Here, PET-OMAD-S calculations in UPET locate the biaxial strain in the (010) plane that gives CoPtSi2 (P2_1) a volume per atom of 12.51 Å³ to within 0.01 Å³. Runs are possible at 0, +0.75, +1.5 and +2.25 % only.

Starting at 0 %, the calculation gives 12.39 Å³.

So far the result is too low, and stretching a crystal usually gives it more volume. The next run therefore uses +0.75 % and yields 12.45 Å³.

By a linear estimate from the last two runs, the target lies at about +1.50 %. At the nearest setting, +1.5 %, the result is 12.51 Å³.

This meets the target of 12.51 Å³ within the tolerance, so no further run follows.